The aim is to determine at which biaxial strain in the (0001) plane the density of TaSe2 (CdI2 type) reaches 8.498 g/cm³, within 0.020 g/cm³. This is addressed with calculations at the rev-vdW-DF2 level in VASP. Calculations are available only at -2, -1, 0, +1 and +2 %.

The first run, at -2 %, gives 8.848 g/cm³. So far the result is too high. It is known that stretching a crystal usually lowers its density. The search therefore moves to -1 %, and the result there is 8.731 g/cm³.

A linear estimate from the last two runs places the target at about +1.0 %. The run is made at +1 %, the nearest available setting, and gives 8.491 g/cm³. The run at +1 %, giving 8.491 g/cm³, satisfies the target. The search is complete after three runs.